Calculations with PW91 in FLEUR, done for one candidate at a time, are used to find which of 12 crystals that contain lead has a density of states near the Fermi level of 0.30 states/eV per atom, within 0.01 states/eV per atom. Before these calculations, all structures had been relaxed with PBEsol. The following table lists the known mean atomic mass of every candidate.

| candidate | structure | mean atomic mass (u) |
|---|---|---|
| LiAuPbN2 | P-4m2 | 87.82 |
| NbSnPb2O6 | P4/mmm | 72.20 |
| Ni2AuPb | Heusler | 130.39 |
| HfRuPb2O6 | Fm-3m | 79.00 |
| Ca2Ga3Pb3 | P-4m2 | 113.87 |
| NaPb | P4/mmm | 115.09 |
| ZnPbS2 | P-6m2 | 84.17 |
| Ca2Ge3Pb3 | P-4m2 | 114.96 |
| Ca2Si3Pb3 | P-4m2 | 98.25 |
| Ta3Nb3Pb2 | Pmm2 | 154.50 |
| AlCu6Pb | Pmm2 | 76.93 |
| MnAgPtPb | F-43m | 141.27 |

For crystals that contain lead, earlier results point to a trend: a higher mean atomic mass mostly comes with a higher density of states near the Fermi level. The choice of candidates follows it.

A first calculation, for HfRuPb2O6, yields a density of states near the Fermi level of 0.28 states/eV per atom. The next candidate, ZnPbS2, has a higher mean atomic mass (84.17 u), as the last result was too low. It gives 0.13 states/eV per atom. The result for ZnPbS2 moved away from the target, against the rule of thumb, so the mean atomic mass is not all that counts. The search continues. Since the result is too low, the next candidate has a higher mean atomic mass. Ca2Si3Pb3, with 98.25 u, gives 0.37 states/eV per atom. According to a straight line through the last two results, the target corresponds to a mean atomic mass near 94.14 u. LiAuPbN2, whose mean atomic mass of 87.82 u is closest among those left, yields 0.30 states/eV per atom. The target of 0.30 states/eV per atom is met within the tolerance by this crystal, and no further candidates are needed.